Among 10 crystals that contain germanium, we look for one with a maximum zone-centre phonon frequency without LO shift of 212.8 cm⁻¹, to within 10.0 cm⁻¹. Each candidate is calculated in turn, with MACE-MPA-0 in MACE 0.3.16.

From earlier calculations we already know the mean nearest-neighbour distance of each candidate:

| candidate | structure | mean nearest-neighbour distance (Å) |
|---|---|---|
| Ge2BiSbTe5 | Cm | 2.8723 |
| Sc2GeTe4 | I-4m2 | 2.9204 |
| Sc2GeSe4 | I-4m2 | 2.6907 |
| Sc2GeS4 | I-4m2 | 2.5672 |
| SiGePbC | P3m1 | 2.1149 |
| Si10GePb | Cm | 2.3860 |
| Ca3GeO | Pm-3m | 2.5887 |
| Ir2Si2Ge | I4/mmm | 2.4957 |
| VPdPt2Si2Ge2 | Pm | 2.4769 |
| Ti3VSi2Ge2 | Pmmm | 2.5765 |

We can use a trend from earlier results. For crystals that contain germanium, the maximum zone-centre phonon frequency without LO shift is mostly lower where the mean nearest-neighbour distance is larger.

First up is Si10GePb, with a maximum zone-centre phonon frequency without LO shift of 440.2 cm⁻¹. That is too high, so next we take a crystal with a larger mean nearest-neighbour distance: Ge2BiSbTe5, whose mean nearest-neighbour distance is 2.8723 Å. It gives 156.2 cm⁻¹. By a linear estimate, the target should sit at a mean nearest-neighbour distance near 2.7754 Å. So we try Sc2GeSe4, whose mean nearest-neighbour distance of 2.6907 Å is closest, and obtain 216.2 cm⁻¹. So this is the crystal we wanted, and the search ends here.